Finding a crystal with a chosen bulk modulus among crystals that contain arsenic

Which of 12 crystals that contain arsenic has a bulk modulus of 36.2 GPa, within 3.0 GPa? To answer this, candidates are calculated one after another with PET-OMAD-S in UPET.

Earlier calculations give the following values of mean nearest-neighbour distance for the candidates.

| candidate | mean nearest-neighbour distance (Å) |
|---|---|
| Ga2In2AsN3 (Cm) | 2.08 |
| SrAgAs (P4_2/mmc) | 2.65 |
| Sc2V2AlGaAs2 (Pm) | 2.55 |
| Al3InAs2N2 (P-4m2) | 2.16 |
| Al2BSb2As (P3m1) | 2.36 |
| Al2In2SbAs2P (Amm2) | 2.50 |
| CuAgAs2S2 (Pmc2_1) | 2.30 |
| Ga7AsN6 (R3m) | 1.97 |
| AlIn2Sb2As (I-4m2) | 2.66 |
| BaPb2As2 (P-3m1) | 2.95 |
| Al2Ga5As4P3 (R3m) | 2.40 |
| Al3SbAsP (P3m1) | 2.45 |

The next candidate was chosen using a trend from earlier results for crystals that contain arsenic: a larger mean nearest-neighbour distance mostly goes with a lower bulk modulus. The first candidate is AlIn2Sb2As, and its bulk modulus comes out as 48.5 GPa. Because this is too high, we move to a larger mean nearest-neighbour distance and calculate BaPb2As2, whose mean nearest-neighbour distance is 2.95 Å. This gives 33.8 GPa. This crystal is therefore the one the search was looking for.